Selecting a crystal by substitution energy among phosphorus-doped crystals

Here, 10 phosphorus-doped crystals are candidates, and the task is to find one whose substitution energy is 0.8 eV, within 0.2 eV. Substitution energy is calculated for each in turn with r2SCAN in VASP.

Values of the change in volume per atom from earlier calculations are collected below for all candidates.

| candidate | crystal structure | defect | change in volume (%) |
|---|---|---|---|
| RhTe2 | Pa-3 | P-doped, cell of 24 atoms | -2.24 |
| Zr3CN | R3c | P-doped, cell of 30 atoms | 3.12 |
| SiGe5C6 | P31m | P-doped, cell of 36 atoms | 3.45 |
| SnPb3Te3Se | P4/mmm | P-doped, cell of 32 atoms | -1.30 |
| Nb2AsC | P6_3/mmc | P-doped, cell of 32 atoms | -0.62 |
| WMoO6 | P4cc | P-doped, cell of 32 atoms | 5.50 |
| Sn2SeO3 | R-3m | P-doped, cell of 24 atoms | 0.49 |
| PdTe2 | CdI2 type | P-doped, cell of 27 atoms | -1.35 |
| ScAl5N6 | C2/m | P-doped, cell of 36 atoms | 5.30 |
| GeC | zinc blende | P-doped, cell of 32 atoms | -1.51 |

Guiding the choice here is a trend from earlier results for phosphorus-doped crystals, in which a larger change in volume per atom mostly comes with a higher substitution energy. The first candidate is P-doped Sn2SeO3, with a substitution energy of 2.3 eV. Since the result is too high, P-doped GeC is chosen for its smaller change in volume per atom (-1.51 %). It gives 1.0 eV. The search is complete, since this crystal's result is within the tolerance.